Which of 12 crystals that contain potassium has a mean nearest-neighbour distance of 2.1651 Å, within 0.0200 Å? The mean nearest-neighbour distance is calculated with SevenNet-0 in SevenNet, one candidate at a time. The table lists the mean atomic mass of each candidate, which is already known.

| candidate | structure | mean atomic mass (u) |
|---|---|---|
| KNaGa2O4 | P1 | 33 |
| KLiS2 | P6_3/mmc | 28 |
| KScHf2O6 | I-42m | 54 |
| K2TaNbS6 | Fm-3m | 54 |
| KIO4 | I4_1/a | 38 |
| KScSn2O6 | Pmm2 | 42 |
| K2SiSnCO7 | P2_1/m | 29 |
| K2BaGeO4 | I-4 | 44 |
| KLaRu2O6 | P4/mmm | 48 |
| KSrFe4As4 | C2/m | 65 |
| K2TaNbO6 | Pmm2 | 45 |
| KZn4AsO3 | P-6m2 | 47 |

The choice is guided by earlier results for crystals that contain potassium: those with a higher mean atomic mass mostly have a larger mean nearest-neighbour distance. Starting with KScSn2O6, the mean nearest-neighbour distance comes out as 2.1003 Å. K2TaNbO6 follows, as its mean atomic mass of 45 u is higher and the last result was too low. The result is 2.1150 Å. Since the result is too low, KZn4AsO3 is chosen for its higher mean atomic mass (47 u). It gives 2.1371 Å. Too low. Next comes KLaRu2O6, whose mean atomic mass is higher at 48 u, and it gives 2.1362 Å. With KLaRu2O6, the result moved away from the target, against expectation from mean atomic mass. Other factors play a part, and the search goes on. KScHf2O6 follows, as its mean atomic mass of 54 u is higher and the last result was too low. The result is 2.1580 Å. The search is complete, since this crystal's result is within the tolerance.